The task is to pick, from 9 crystals that contain carbon, one with a transverse speed of sound of 3.705 km/s, allowing 0.070 km/s either way. The transverse speed of sound of each candidate is calculated with PET-MAD-S 1.6 in UPET, one at a time.

We do not need to calculate the mean atomic mass, because it is already known for all candidates, and the table lists it.

```
candidate           mean atomic mass (u)
V4SiC3 (P6_3/mmc)                     33
Hf4TiC2N3 (R3m)                       83
TaMoSiC (R3m)                         79
ZrHf3NbC3N2 (Imm2)                    78
Hf2TaC3 (Immm)                        96
SiC (zinc blende)                     20
NbWSiC (P3m1)                         79
NbVC2 (P4/mmm)                        42
Al2CS (R3m)                           25
```

Earlier results for crystals that contain carbon show that those with a higher mean atomic mass mostly have a lower transverse speed of sound. We used this to guide our choice of candidates.

First we calculate V4SiC3, which gives 5.210 km/s. That is too high. The next candidate should have a higher mean atomic mass, so we choose ZrHf3NbC3N2, with 78 u, and obtain 3.853 km/s. Drawing a straight line through the last two results, we expect the target near a mean atomic mass of 83 u. The closest remaining candidate is Hf4TiC2N3 (83 u), which yields 3.665 km/s. With this result the crystal meets the requirement, and the search stops.